## Matching the density of states near the Fermi level to a target across films that contain cobalt

Which of 14 films that contain cobalt has a density of states near the Fermi level of 0.384 states/eV per atom, within 0.050 states/eV per atom? The density of states near the Fermi level is calculated with PBEsol in VASP, one candidate at a time. The candidates and their mean nearest-neighbour distances, as obtained in earlier calculations:

| candidate | crystal structure | film | mean nearest-neighbour distance (Å) |
|---|---|---|---|
| CoNiRu(0001) | – | 12 Å, Ru at the surface | 2.45 |
| CoNiSi4(100) | P4/nmm | 7.5 Å | 2.29 |
| AlCo2Ir(010) | Immm | 6.1 Å | 2.43 |
| CoCuSi2(010) | Pmn2_1 | 15.5 Å | 2.29 |
| MnCo(110) | CsCl type | 4.0 Å | 2.34 |
| FeCoPt(100) | Imm2 | 3.9 Å | 2.40 |
| Co6Ir(100) | C2/m | 4.1 Å | 2.37 |
| VCo2Sn(110) | Heusler | 8.4 Å | 2.39 |
| Al2CoNi(010) | Pmc2_1 | 4.9 Å | 2.32 |
| ZnCoRuGe(110) | F-43m | 4.1 Å | 2.48 |
| TiCo3(111) | Cu3Au type | 8.2 Å | 2.45 |
| MnCoB4(110) | Pmm2 | 4.7 Å | 1.77 |
| CoNi2Cu2(110) | I4/mmm | 7.0 Å | 2.41 |
| FeCo2NiB4(010) | – | 8 Å, Ni at the surface | 1.91 |

In earlier results for films that contain cobalt, mean nearest-neighbour distances and densities of states near the Fermi level mostly rise together: a larger mean nearest-neighbour distance, a higher density of states near the Fermi level. The selection follows this trend.

1. The calculation for VCo2Sn(110), the first candidate, yields 0.887 states/eV per atom.
2. Since that is too high, CoNiSi4(100), with a smaller mean nearest-neighbour distance of 2.29 Å, is next. Result: 0.403 states/eV per atom.

It meets the target 0.384 states/eV per atom, and the search ends with this crystal.